Calculations with PBEsol, run in SIESTA, are used here to find which of 11 crystals that contain scandium has a formation energy of -1.6882 eV/atom, within a tolerance of 0.0900 eV/atom, testing one candidate at a time. Earlier calculations already provide the volume per atom of each candidate, as listed below.

```json
[
  {"candidate": "Sc2CO", "structure": "P-6m2", "volume per atom (Å³)": 13.8},
  {"candidate": "Na2LiSc3S6", "structure": "P2/m", "volume per atom (Å³)": 17.9},
  {"candidate": "ScAuPb2", "structure": "Heusler", "volume per atom (Å³)": 23.3},
  {"candidate": "YScAlGaN4", "structure": "Cm", "volume per atom (Å³)": 11.1},
  {"candidate": "ScGaO3", "structure": "R32", "volume per atom (Å³)": 10.8},
  {"candidate": "Sc2CdO4", "structure": "spinel", "volume per atom (Å³)": 12.9},
  {"candidate": "ScInAu2", "structure": "Heusler", "volume per atom (Å³)": 18.8},
  {"candidate": "Sc2N", "structure": "I4_1/amd", "volume per atom (Å³)": 15.5},
  {"candidate": "YScAl2N4", "structure": "Pmm2", "volume per atom (Å³)": 10.7},
  {"candidate": "ScPb2BiO6", "structure": "P4/mmm", "volume per atom (Å³)": 14.5},
  {"candidate": "ScGaO3", "structure": "R3m", "volume per atom (Å³)": 11.6}
]
```

Among crystals that contain scandium, a larger volume per atom has mostly gone together with a higher formation energy in earlier results, and the search makes use of this.

The calculation for YScAlGaN4, the first candidate, gives -1.4365 eV/atom. The result is above the target. Turning to a crystal with a smaller volume per atom, we pick YScAl2N4 (10.7 Å³) and get -1.7091 eV/atom. This is close enough to the target of -1.6882 eV/atom, so this crystal is the one the search was looking for, found after two runs.